We calculate the band gap of 13 crystals that contain gallium one after another, with PBE in VASP, until one lands within 0.090 eV of 1.981 eV. The volume per atom of each candidate is known from earlier calculations and appears below.

| candidate | structure | volume per atom (Å³) |
|---|---|---|
| Ga6As | R-3m | 24.21 |
| YAl4Ga2InO12 | R3 | 10.39 |
| Al2GaIn2Sb5 | R3m | 32.64 |
| Al5Ga3Sb3As5 | Cm | 26.00 |
| GaIn3N4 | P6_3mc | 14.91 |
| AlGa3Sb3P | P3m1 | 27.76 |
| GaIn4As5 | Imm2 | 28.39 |
| Ga2O3 | Ia-3 | 10.43 |
| Ga5AsP4 | Imm2 | 21.38 |
| LiHfGa | P-6m2 | 17.10 |
| ScAl2Ga3As6 | P31m | 24.61 |
| AlGa2InSb4 | Pm | 31.65 |
| Ga3InAsP3 | Amm2 | 22.93 |

Among crystals that contain gallium, earlier results show that a larger volume per atom mostly goes with a smaller band gap. This guides the choice.

The first calculation treats YAl4Ga2InO12 and yields 2.808 eV.

That is too high, so the next candidate has a larger volume per atom: GaIn3N4, at 14.91 Å³. It gives 0.000 eV.

The last two results, joined by a straight line, call for a volume per atom near 11.72 Å³. Among the candidates left, Ga2O3 at 10.43 Å³ comes nearest and gives 2.203 eV.

After three runs, no candidate remains in the expected range. Judging by the results and the rule behind the search, the wanted crystal should have a volume per atom between 10.43 Å³ and 14.91 Å³. No untried crystal lies there. The closest result comes from Ga2O3, with 2.203 eV.